# Finding a crystal with a given volume per atom among crystals of space group Pmn2_1

This search covers 11 crystals of space group Pmn2_1. The target volume per atom is 17.29 Å³, with a tolerance of 0.30 Å³. One candidate at a time is calculated with CHGNet 0.3.0, using the chgnet package.

We know the mean atomic mass of each candidate in advance. The table shows these values.

```
candidate  mean atomic mass (u)
TiWO5                     44.53
MnNF                      29.31
V2CoRuSi2                 53.01
HfGeO4                    52.52
ZrGeO4                    37.98
CoSbS                     70.92
InNi2Sb                   88.49
SnSiO4                    35.13
HfVO4                     48.90
TiGeO4                    30.75
VWO5                      44.97
```

Within crystals of space group Pmn2_1, crystals with a higher mean atomic mass mostly show a larger volume per atom. This comes from earlier results. It guides which candidate we try.

ZrGeO4 is the first candidate. It gives a volume per atom of 11.50 Å³. The value is too low. We therefore choose a crystal with a higher mean atomic mass. That crystal is CoSbS, with 70.92 u. It gives 17.13 Å³. The value meets the target of 17.29 Å³. The search ends with this crystal.